Task: among 12 crystals of space group I-42m, find one whose density is 4.97 g/cm³, within 0.07 g/cm³. The density comes from LDA calculations in SIESTA 5.4.2, done one at a time. The known mean atomic masses of the candidates are listed below.

| candidate | mean atomic mass (u) |
|---|---|
| CdCu2GeSe4 | 79 |
| Li2AgPSe4 | 59 |
| CaZn3O4 | 38 |
| In4GeBi2Te | 135 |
| TiCu4S4 | 48 |
| Al4SbAsP2 | 46 |
| In4SbAsP2 | 90 |
| Ga4SbAsP2 | 67 |
| AlCu2AgTe4 | 97 |
| In4GeP2Te | 90 |
| Zn2AlAgS4 | 49 |
| BaCaZr2O6 | 46 |

Previous results for crystals of space group I-42m suggest a link: a higher mean atomic mass mostly comes with a higher density. The choice of candidates follows this.

The search starts with Li2AgPSe4, which gives 4.41 g/cm³. The value lies below the target, so the next candidate needs a higher mean atomic mass. Ga4SbAsP2, with 67 u, gives 4.98 g/cm³. That settles it: this is the crystal that was looked for.